We are looking for a Young's modulus of 104.1 GPa, within 1.0 GPa, among 10 crystals that contain selenium. The Young's modulus is calculated for one crystal at a time, with PBE+D3(BJ) in SIESTA. From earlier calculations we already know the mean nearest-neighbour distance of every candidate:

```
candidate             mean nearest-neighbour distance (Å)
Cd2TeSe (P3m1)                                      2.683
Ge2SnSe3S3 (P31m)                                   2.539
CdSe (wurtzite)                                     2.665
Mg3Ag2Se4 (P-43m)                                   2.650
MgZn3Se4 (Pmm2)                                     2.489
ZnSe (P6_222)                                       2.483
Ga2TeSe (P-3m1)                                     2.530
Zn3Hg3Te2Se3S (P31m)                                2.516
ZnCdSe2 (P3m1)                                      2.520
CdSe (P3_221)                                       2.648
```

Earlier results for crystals that contain selenium show that those with a larger mean nearest-neighbour distance mostly have a lower Young's modulus. We use this to guide the choice. We start with Mg3Ag2Se4, which gives 12.1 GPa. Being below the target, the result points to a smaller mean nearest-neighbour distance. For MgZn3Se4 (mean nearest-neighbour distance 2.489 Å), the calculation gave 56.9 GPa. This is too low, so a crystal with a smaller mean nearest-neighbour distance is chosen next: ZnSe, with a mean nearest-neighbour distance of 2.483 Å. It gives 104.0 GPa. That matches the target of 104.1 GPa, so the search ends with this crystal.